An elastic constant C44 of 35.7 GPa, to within 6.0 GPa, is wanted from among 12 crystals of space group P3m1. The elastic constant C44 is worked out in UPET with PET-OMat-S, one crystal at a time. Each candidate has a known mean nearest-neighbour distance from earlier calculations. They are as follows.

| candidate | mean nearest-neighbour distance (Å) |
|---|---|
| InAuPd2 | 2.7828 |
| In2Ni2Bi | 2.6819 |
| MgCd2CuS4 | 2.4443 |
| Al2GaAs3 | 2.4834 |
| MnWSeS | 2.4725 |
| Ga3InSb2As2 | 2.6002 |
| CdZnS2 | 2.4131 |
| TiTa4NbC6 | 2.2212 |
| TaNbCrN3 | 2.1296 |
| Co6Ni5Cu | 2.4626 |
| B2AsN | 1.7354 |
| Al3B3PN5 | 1.7027 |

Earlier results for crystals of space group P3m1 show that those with a larger mean nearest-neighbour distance mostly have a lower elastic constant C44. This guides the choice here, though the rule is drawn from crystals of space group P3m1 only.

The first candidate is B2AsN, with an elastic constant C44 of 107.0 GPa. Above the target, so the search moves to a larger mean nearest-neighbour distance. TaNbCrN3, with 2.1296 Å, gives 152.4 GPa. This breaks the rule of thumb, as TaNbCrN3 lies further from the target. Mean nearest-neighbour distance is not everything, so the search carries on. Since the value is too high, In2Ni2Bi is chosen for its larger mean nearest-neighbour distance of 2.6819 Å. Its result is 4.8 GPa. A straight line through the last two results puts the target at a mean nearest-neighbour distance of about 2.5663 Å. Of those left, Ga3InSb2As2 comes nearest (2.6002 Å) and gives 24.0 GPa. Joining the last two points with a straight line gives a mean nearest-neighbour distance near 2.5504 Å. Al2GaAs3, with 2.4834 Å, is nearest among the rest and gives 35.5 GPa. Having found the crystal that meets the target, the search stops after five runs.